The density of PdPtSi (half-Heusler) was to be brought to 11.501 g/cm³, within 0.020 g/cm³, by choice of the biaxial strain in the (001) plane. The runs used PBE in VASP. No runs were possible between or beyond the listed settings, which were -1.5, 0, +1.5 and +3 %.

At 0 %, the first run gave 11.621 g/cm³. Because stretching a crystal usually lowers its density and the value so far was too high, the setting +3 % was tried next. It gave 11.285 g/cm³. From the last two runs, a linear estimate pointed to about +1.1 %. At +1.5 %, the nearest setting available, the result was 11.505 g/cm³. The result fell within the tolerance, and no further runs were needed.